The aim is to find a crystal among 8 crystals with the wurtzite structure that contain nitrogen whose volume per atom is 13.35 Å³, accurate to 0.20 Å³. Candidates are run one at a time with revPBE in SIESTA.

The mean atomic mass of all candidates is already available, as shown in the following table.

\begin{tabular}{lr}
\hline
candidate & mean atomic mass (u) \\
\hline
NbN & 53.46 \\
InN & 64.41 \\
MoN & 54.98 \\
VN & 32.47 \\
HfN & 96.25 \\
BN & 12.41 \\
GaN & 41.87 \\
AlN & 20.49 \\
\hline
\end{tabular}

In earlier work on crystals with the wurtzite structure that contain nitrogen, the volume per atom has generally been larger where the mean atomic mass is higher, so we pick candidates with that in mind.

The first candidate is AlN, and its volume per atom comes out as 10.74 Å³. This is below the target, so we move to a crystal with a higher mean atomic mass, namely GaN (41.87 u), which gives 12.10 Å³. The linear estimate from the last two results is a mean atomic mass of about 61.52 u. The closest remaining candidate is InN, at 64.41 u, which gives 16.75 Å³. From a straight line through the last two results, the mean atomic mass we want is about 47.93 u. The nearest remaining candidate is NbN (53.46 u), giving 13.40 Å³. That makes this the crystal we were after, and the search is complete.